### Finding the share of Mg replaced by Cd that gives MgO (rock salt) the wanted lattice parameter a

Problem: at which share of Mg replaced by Cd does the lattice parameter a of MgO (rock salt) reach 4.4638 Å, to within 0.0300 Å? We answer this with SevenNet-l3i5 calculations in SevenNet. Keep in mind that calculations are available only at 0, 25, 50, 75 and 100 %, so the answer has to be one of these settings.

We start at 75 % and obtain 4.6924 Å. Too high. To learn which direction helps, we make a second run at 100 % and obtain 4.7865 Å. The linear estimate through the last two runs is about 14 %. At 25 %, the nearest setting available, the result is 4.4477 Å. That is close enough to the target of 4.4638 Å, and the search ends after three runs.

All runs discussed so far are collected below in the order in which they were made.

\begin{tabular}{lr}
\hline
share replaced (\%) & a (Å) \\
\hline
75 & 4.6924 \\
100 & 4.7865 \\
25 & 4.4477 \\
\hline
\end{tabular}